## Screening films with (0001) faces by band gap

Among 13 films with (0001) faces, we looked for one with a band gap of 1.174 eV, allowing 0.200 eV, and evaluated the candidates one by one with PBEsol in the unnamed code. Earlier calculations give the mean nearest-neighbour distance of each candidate, listed below.

```
candidate       crystal structure                     film  mean nearest-neighbour distance (Å)
Al4CoIr2(0001)               R-3m                    6.6 Å                                 2.47
In2O3(0001)                  R-3c                   12.1 Å                                 2.09
Na3Bi(0001)              P6_3/mmc                    8.4 Å                                 3.28
InAuSn(0001)                 R-3m                   22.9 Å                                 2.84
Ag3Au2(0001)                 R-3m                   11.8 Å                                 2.87
Si3N4(0001)                P6_3/m                    4.4 Å                                 1.67
GaFe6Sn(0001)                   –   8 Å, Ga at the surface                                 2.48
LiNbO3(0001)                  R-3                   14.2 Å                                 1.92
Mg3Sn(0001)                     –  10 Å, Mg at the surface                                 3.10
Y2O3(0001)                  P-3m1                   17.4 Å                                 2.26
Gd2O3(0001)                 P-3m1                    5.8 Å                                 2.30
SnO2(0001)                 P3_121                   12.5 Å                                 1.96
La2O3(0001)                 P-3m1                   18.1 Å                                 2.41
```

For films with (0001) faces, earlier results show a smaller band gap mostly where the mean nearest-neighbour distance is larger, so this trend guides the search.

We started with Ag3Au2(0001), which gives 0.000 eV.

This is too low, so we turned to a crystal with a smaller mean nearest-neighbour distance: GaFe6Sn(0001), whose mean nearest-neighbour distance is 2.48 Å, gives 0.000 eV.

The value is below the target, and the next candidate therefore has a smaller mean nearest-neighbour distance. For In2O3(0001), with 2.09 Å, the result is 1.294 eV.

The target, 1.174 eV, is thus matched within the tolerance, and the search ends with this crystal after three runs.